### Finding the pressure at which Al4Ga4AsN7 (Pm) reaches a target lattice parameter b

The lattice parameter b of Al4Ga4AsN7 (Pm) depends on the pressure. Runs with PBE in VASP are used to find where it comes to 3.223 Å, within 0.002 Å. Runs can only be done at 0, 1.5, 3 and 4.5 GPa. Nothing in between is available.

A first run at 0 GPa gives a value of 3.245 Å. So far the result is too high. It is known that pressure usually shortens the lattice parameters. This points to 3 GPa as the next setting, and it gives 3.223 Å. The run at 3 GPa gives 3.223 Å, which meets the target, after two runs in total.